## Locating a target minimum optical phonon frequency among crystals of space group R3

A minimum optical phonon frequency of 32.7 cm⁻¹, to within 3.0 cm⁻¹, is the aim of a search among 11 crystals of space group R3. Candidates are calculated one at a time with MACE-MPA-0 in MACE 0.3.16.

The table below lists the bulk modulus of the candidates as known from earlier calculations.

| candidate | bulk modulus (GPa) |
|---|---|
| Sc2Ga3In3O12 | 160.2 |
| Ir3RuSi3Ge | 296.7 |
| Mg2ZrSiO6 | 141.1 |
| ScInO3 | 129.5 |
| Cr2AlSbSe6 | 43.4 |
| V3FeSi4 | 157.5 |
| MnSnS3 | 46.3 |
| LiAgBi2O6 | 86.2 |
| ZnCuPb2O6 | 123.3 |
| Mg2TiGeS6 | 61.7 |
| HfMn2SnO6 | 172.3 |

For crystals of space group R3, a higher bulk modulus has mostly been found together with a higher minimum optical phonon frequency. The next candidate is chosen on this basis. The search starts with Ir3RuSi3Ge, giving 77.2 cm⁻¹. The value lies above the target. The next candidate, HfMn2SnO6, has a lower bulk modulus (172.3 GPa) and yields 103.0 cm⁻¹. The result for HfMn2SnO6 moved away from the target, against the rule of thumb, so the bulk modulus is not all that counts. The search is continued. As the value is too high, Mg2TiGeS6 is calculated next, its bulk modulus being lower at 61.7 GPa. The result is 69.9 cm⁻¹. The result exceeds the target, and a candidate with a lower bulk modulus is therefore chosen, namely Cr2AlSbSe6 (43.4 GPa). It yields 33.6 cm⁻¹. This crystal matches the target of 32.7 cm⁻¹, and the search is stopped.